The aim is to find, among 10 crystals that contain strontium, a crystal whose formation energy is -3.31 eV/atom to within 0.10 eV/atom. Each candidate is calculated in turn with MACE-MPA-0 using MACE.

From earlier calculations, the volume per atom of each candidate is already known:

```
candidate            volume per atom (Å³)
SrAg4PbO4 (C2)                     18.982
Sr2AgO4 (I4/mmm)                   15.141
BaSrHfSnO6 (F-43m)                 14.338
Ba3SrNb2O9 (P-3m1)                 16.424
Ba3SrSn4O12 (P-42m)                14.441
BaSrZrTiO6 (P4_2/m)                13.830
SrNi2As2 (P4/nmm)                  17.598
SrCaO2 (P-3m1)                     15.916
BaSrZrNbO6 (F-43m)                 14.510
BaSrCd4As4 (P-3m1)                 27.415
```

Since earlier results for crystals that contain strontium show that a larger volume per atom mostly comes with a higher formation energy, that relation is used to decide which candidate to try.

The search begins with BaSrHfSnO6, for which the formation energy is -2.95 eV/atom. Being too high, this calls for a candidate with a volume per atom that is smaller. BaSrZrTiO6, at 13.830 Å³, gives -3.31 eV/atom. Since this meets the target value -3.31 eV/atom, the search is finished.